### Screening of crystals that contain hafnium for a target formation energy

The formation energy of 11 crystals that contain hafnium is computed candidate by candidate at the r2SCAN level in the unnamed plane-wave code until a value of -3.19 eV/atom within 0.09 eV/atom is obtained.

Earlier calculations provide the volume per atom of every candidate, and these values are collected below.

| candidate | volume per atom (Å³) |
|---|---|
| HfSiGeSnO8 (Cmm2) | 10.4 |
| HfNbN (P3m1) | 14.5 |
| HfVS4 (P2_1/m) | 18.4 |
| Zr3HfN4 (Cmmm) | 11.9 |
| Zr3HfNb4N8 (P-6m2) | 11.2 |
| HfSnSe4 (Cm) | 29.9 |
| Hf2GaC (P6_3/mmc) | 16.2 |
| Hf3SnO8 (P4/mmm) | 10.8 |
| HfPd3 (R-3m) | 15.8 |
| HfSiO4 (Cmmm) | 10.1 |
| Sr2HfTiO6 (P4/mmm) | 12.9 |

Earlier results for crystals that contain hafnium show that a larger volume per atom mostly goes with a higher formation energy, and this trend is used to guide the choice of candidates.

For HfSnSe4, chosen as the starting candidate, the formation energy is found to be -0.74 eV/atom. The result lies above the target, and the next candidate is therefore HfPd3, whose volume per atom is smaller at 15.8 Å³. A value of -0.87 eV/atom is obtained. The value exceeds the target, so a candidate with a smaller volume per atom is chosen. For HfSiO4 (10.1 Å³), -3.13 eV/atom is obtained. This crystal is therefore the one sought, and the search was ended after three runs.